This section determines the strain along [100] under uniaxial stress at which SiGe3O8 (C2/m) attains a band gap of 4.631 eV, with a tolerance of 0.007 eV. All runs use G0W0@PBE in VASP. A separate relaxation with PBEsol supplied the crystal structures. Only the settings -2.4, -1.6, -0.8 and 0 % can be computed.

The search starts at 0 %, where the value is 4.587 eV.
With the first run at the edge of the range and its value too low, one side of the range is closed. The next run is at -1.6 %. Its value is 4.656 eV.
By a linear estimate, the target lies at about -1.02 %. The closest setting we can use is -0.8 %, which gives 4.627 eV.
The tolerance is satisfied. The search therefore ends.